Screening crystals of space group Cm that contain phosphorus for a target maximum zone-centre phonon frequency without LO shift

The search covered 10 crystals of space group Cm that contain phosphorus, and the aim was a maximum zone-centre phonon frequency without LO shift of 415.9 cm⁻¹, within 10.0 cm⁻¹. The maximum zone-centre phonon frequency without LO shift was obtained for each candidate in turn with GFN1-xTB in tblite 0.8.0.

For each candidate, the mean nearest-neighbour distance was available from previous calculations, as the table shows.

```
candidate,mean nearest-neighbour distance (Å)
Ga4SbAs4P,2.477
In3BAs2P2,2.312
Ga3As2P,2.463
In7SbAs2P4,2.601
B3AsPN,1.766
Ga4SbAs2P,2.483
Al5GaAs3P3,2.391
In5AsP4,2.586
Al2Ga3InP6,2.414
Al5In3P8,2.422
```

For crystals of space group Cm that contain phosphorus, earlier work had found that the maximum zone-centre phonon frequency without LO shift tended to be lower when the mean nearest-neighbour distance was larger. This served as a guide in choosing candidates. For In7SbAs2P4, the first candidate, the maximum zone-centre phonon frequency without LO shift was 341.9 cm⁻¹. This was too low, so a crystal with a smaller mean nearest-neighbour distance was taken next: Ga4SbAs4P, whose mean nearest-neighbour distance was 2.477 Å. It gave 315.9 cm⁻¹. For Ga4SbAs4P, the value moved away from the target rather than toward it. This showed that the mean nearest-neighbour distance did not decide everything, and the search was continued. Since the result was too low, the search moved to Al5GaAs3P3, a crystal with a smaller mean nearest-neighbour distance of 2.391 Å. Its value was 410.4 cm⁻¹. The crystal examined last was accordingly the one being looked for.